Among 10 crystals of space group I-4m2, a crystal is sought whose minimum optical phonon frequency is 35.53 cm⁻¹ ± 4.00 cm⁻¹. Candidates are calculated one by one with PBE in VASP. The mean atomic mass of each candidate is already known and is listed below.

```
candidate,mean atomic mass (u)
YNbSi2O8,30
Ga2TlP3,73
LaNbSi2O8,35
Cd5TeSe4,101
AlGa2BiAs2,88
Al2Ga3As5,64
Mg2HgTe2Se,97
HfSi2SnO8,40
MgCd2S3,58
ScNbSi2O8,27
```

The choice is guided by earlier results for crystals of space group I-4m2, in which a higher mean atomic mass was mostly accompanied by a lower minimum optical phonon frequency.

Al2Ga3As5 is calculated first. Its minimum optical phonon frequency is 61.10 cm⁻¹. The result exceeds the target. The next candidate has a higher mean atomic mass: AlGa2BiAs2 (88 u), giving 42.75 cm⁻¹. A straight line through the last two results puts the target at a mean atomic mass of about 97 u. Of the crystals left, Mg2HgTe2Se comes nearest, with 97 u, and gives 28.46 cm⁻¹. The closest result, 28.46 cm⁻¹, belongs to Mg2HgTe2Se. According to the results and the rule that guided the search, the wanted crystal should have a mean atomic mass of at least 88 u and at most 97 u. Since no untried candidate lies in this range, the search ends here, after three runs.